Task: among 11 films with (11-20) faces, find one with an ionisation energy of 5.21 eV (tolerance 0.04 eV). Method: rSCAN, in GPAW 26.7.0, one candidate per run. Structural relaxation was done separately, with PBEsol. The table lists the band gap of each candidate as obtained in earlier calculations.

| candidate | crystal structure | film | band gap (eV) |
|---|---|---|---|
| CuCl(11-20) | wurtzite | 9.3 Å | 1.651 |
| GaP(11-20) | wurtzite | 9.6 Å | 1.879 |
| InCuTeS(11-20) | R3m | 8.4 Å | 0.361 |
| CsNbF6(11-20) | R-3 | 12.0 Å | 5.953 |
| GeTe(11-20) | R3m | 10.4 Å | 0.638 |
| SiGe(11-20) | R-3m | 7.9 Å, H-capped | 1.440 |
| ZnHgTeSe(11-20) | P3m1 | 4.3 Å | 2.303 |
| Ge3Sn(11-20) | P3m1 | 6.2 Å, H-capped | 2.030 |
| CuH(11-20) | wurtzite | 8.5 Å | 0.955 |
| BeGeAs2(11-20) | P3m1 | 9.5 Å | 0.607 |
| AlGa2AsP2(11-20) | P3m1 | 5.9 Å | 0.575 |

In earlier results for films with (11-20) faces, the ionisation energy is mostly higher where the band gap is larger. This is used to select among the candidates.

First, CuH(11-20). Result: 4.69 eV. The result falls short of the target. Next: SiGe(11-20), whose band gap is larger (1.440 eV). Result: 4.79 eV. Since the last result is too low, the next candidate has a larger band gap: Ge3Sn(11-20), at 2.030 eV, giving 5.20 eV. This crystal is the one sought, and the search ends.